The question addressed is at which biaxial strain in the (0001) plane the volume per atom of Zn4TeSe2S (P3m1) reaches 23.97 Å³, within 0.05 Å³. This is answered by Stillinger-Weber calculations in LAMMPS. The choice of setting is confined to -2, -1, 0, +1 and +2 %, as runs cannot be performed anywhere else.

A first run was made at +2 %, giving 24.24 Å³. With the value so far being too high, the search is moved towards +1 %, because stretching a crystal usually gives it more volume. This run gives 23.97 Å³. The result lies within the tolerance of the target, and no further runs are made. In total, two runs were required.